The aim is to find the biaxial strain in the (001) plane that gives LiHf2BiO6 (C2/m) a density of 7.017 g/cm³, within 0.010 g/cm³. This is worked out with a series of calculations using PBE in SIESTA. Runs are possible at -1.6, -0.8, 0, +0.8 and +1.6 %, and at no other settings.

The first run, at 0 %, gives 7.132 g/cm³. The value so far is too high. Since stretching a crystal usually lowers its density, the next setting to try is +1.6 %, which gives 7.024 g/cm³. That is close enough, and the search ends.